Screening films with (110) faces by ionisation energy

Which of the 10 films with (110) faces reaches an ionisation energy of 5.42 eV, within 0.10 eV, follows from calculations with revPBE in SIESTA 5.4.2, run for one candidate at a time. The calculations use crystal structures relaxed beforehand with another method, PBEsol. Each candidate already has a calculated band gap from earlier work, listed here:

| candidate | crystal structure | film | band gap (eV) |
|---|---|---|---|
| BN(110) | – | 8 Å, B at the surface | 2.477 |
| Lu2Si2O7(110) | C2/m | 15.8 Å | 4.416 |
| InAs(110) | zinc blende | 8.6 Å | 1.083 |
| GaP(110) | zinc blende | 3.8 Å | 1.923 |
| Sc4InN5(110) | C2/m | 12.1 Å | 0.974 |
| CdGeP2(110) | I-42d | 10.1 Å | 0.977 |
| InSb(110) | zinc blende | 6.9 Å | 0.235 |
| ScN(110) | rock salt | 9.5 Å | 0.409 |
| ScInN2(110) | P4/mmm | 4.6 Å | 0.188 |
| HfSiO4(110) | I4_1/amd | 11.6 Å | 4.706 |

The search relies on a trend from earlier results for films with (110) faces: where the band gap is larger, the ionisation energy is mostly higher as well.

1. The first candidate is InSb(110). Its ionisation energy is 4.37 eV.
2. Since the value lies below the target, the search picks InAs(110), whose band gap of 1.083 eV is larger. It gives 4.76 eV.
3. A linear estimate from the last two results places the target near a band gap of 2.518 eV. The closest candidate left is BN(110), at 2.477 eV, which yields 6.45 eV.
4. The last two results, joined by a straight line, point to a band gap of about 1.627 eV. GaP(110) (1.923 eV) lies nearest and gives 5.42 eV.

With this match, the search concludes after four runs.